The target was a density of 13.79 g/cm³, with a tolerance of 0.30 g/cm³, and the candidates were 12 crystals of three elements. Each run used PBE in VASP and covered a single candidate.

For every candidate, the mean atomic mass had been known beforehand. The table below gave it.

\begin{tabular}{lrr}
\hline
candidate & structure & mean atomic mass (u) \\
\hline
Al3PtIr & P3m1 & 93.65 \\
Zr2TiO6 & I4/mmm & 36.26 \\
Cd4Se3S & Pmmm & 89.83 \\
Sc2AlP3 & P-6m2 & 34.97 \\
SrPb3Se4 & Pm-3m & 128.14 \\
LuHS & P4/nmm & 69.35 \\
Ga5P4N & R3m & 48.65 \\
Al2FeRu & P4/mmm & 52.72 \\
Ge3SeS5 & C2 & 50.80 \\
LiTa2Au & Pmmm & 141.45 \\
TaVO4 & Cmc2\_1 & 49.31 \\
VW2Si6 & C2/m & 65.24 \\
\hline
\end{tabular}

Among crystals of three elements, earlier results showed that the density was mostly higher where the mean atomic mass was higher. The search followed this trend.

Starting with LuHS, we found a density of 7.94 g/cm³.

The value lay below the target, so the search moved to a higher mean atomic mass. For LiTa2Au, with 141.45 u, the calculation gave 13.98 g/cm³.

With the value inside the tolerance around the target of 13.79 g/cm³, this crystal was the answer, found after two runs.